For TiSnPb2O6 (P4/mmm), the pressure is sought at which the lattice parameter a equals 5.5549 Å within a tolerance of 0.0060 Å. The calculations are done with MACE-MPA-0+D3(BJ) in MACE 0.3.16. The settings for which runs can be made are limited to 0, 4, 8 and 12 GPa. Values between or beyond these cannot be calculated.

The search begins at 0 GPa, where the result is 5.6699 Å.

The current value is too high. It is known that pressure usually shortens the lattice parameters, so the search continues with 8 GPa, which yields 5.5926 Å.

A straight line through the last two runs reaches the target at about 11.9 GPa. The nearest available setting is 12 GPa, which gives 5.5590 Å.

The result agrees with the target of 5.5549 Å within the tolerance, so the search is complete after three runs.